This search looks among 9 crystals that contain magnesium for a band gap of 4.454 eV within 0.300 eV. Candidates are taken one by one, and each is calculated with GLLB-SC in GPAW 26.7.0. Before these calculations, all structures were relaxed with a different method, PBE.

The following table lists the candidates together with their known mean atomic mass.

| candidate | structure | mean atomic mass (u) |
|---|---|---|
| CaMgHN | I4_1md | 20 |
| KMgF3 | cubic perovskite | 24 |
| Sr2MgB2O6 | C2/m | 29 |
| MgTe | wurtzite | 76 |
| MgSnPb4S6 | P2/m | 97 |
| MgCd2SnO4 | Pmm2 | 54 |
| MgZn2CdTe4 | Pm | 97 |
| MgTiO3 | I4/mcm | 24 |
| Li2MgPbP2O8 | P-3 | 31 |

For crystals that contain magnesium, earlier results suggest that the band gap is mostly smaller where the mean atomic mass is higher. We use this as a guide.

We start with MgZn2CdTe4, which gives 1.699 eV. Because the last result is too low, the next choice is MgTe, a crystal with a lower mean atomic mass (76 u). It gives 4.431 eV. This crystal meets the target within the tolerance, and no further candidates need to be checked.